## Target volume per atom for SiGeO4 (P321): search over biaxial strain in the (0001) plane

We search for the biaxial strain in the (0001) plane that brings the volume per atom of SiGeO4 (P321) to 16.469 Å³, allowing 0.060 Å³, using r2SCAN in VASP 6.6.1. Only the settings -2, -1, 0, +1 and +2 % can be computed, and the search is restricted to them.

We start at +2 % and obtain 17.299 Å³. The value so far is too high. Since stretching a crystal usually gives it more volume, the next run moves to 0 %. It gives 16.713 Å³. A straight line through the last two runs reaches the target at about -0.8 %. The nearest available setting is -1 %, which gives 16.429 Å³. The result is close enough to 16.469 Å³, and no further runs are needed.

The table below lists all runs described above, in the order in which they were made.

```
strain (%),volume per atom (Å³)
2,17.299
0,16.713
-1,16.429
```